Which strain along [100] under uniaxial stress brings the uniaxial stress of SbO2 (C2/c) to −3.815 GPa, give or take 0.700 GPa? The answer comes from PBEsol calculations in the unnamed plane-wave code. The data set covers -3, -1.5, +1.5 and +3 % and no intermediate settings.

At +1.5 %, the starting run gives 3.223 GPa. The value so far is too high. Since more stretching needs more tensile stress, the next run uses −3 %, which gives −7.201 GPa.

By a linear estimate from the last two runs, the target lies at about −1.5 %. Running at −1.5 %, the nearest available setting, gives −3.512 GPa. With the target of −3.815 GPa met within the tolerance, the search ends.

For reference, the runs described above appear in the following table in the sequence in which they were performed.

| strain (%) | uniaxial stress (GPa) |
|---|---|
| 1.5 | 3.223 |
| −3 | −7.201 |
| −1.5 | −3.512 |